Calculations with rev-vdW-DF2 in CP2K were used to find at which share of Ge replaced by C the density of Si3Ge5 (P3m1) came to 3.922 g/cm³, within 0.040 g/cm³. Only the settings 0, 20, 60, 80 and 100 % were open to calculation.

Starting at 0 %, the calculation returned 4.120 g/cm³. The value from the first run was too high, and that run had already used a setting at the limit of the range. This left settings on one side only. The run with 60 % gave 3.899 g/cm³. This met the tolerance, and the search stopped after two runs. By interpolation between the runs, a result of exactly 3.922 g/cm³ would correspond to about 53.8 %.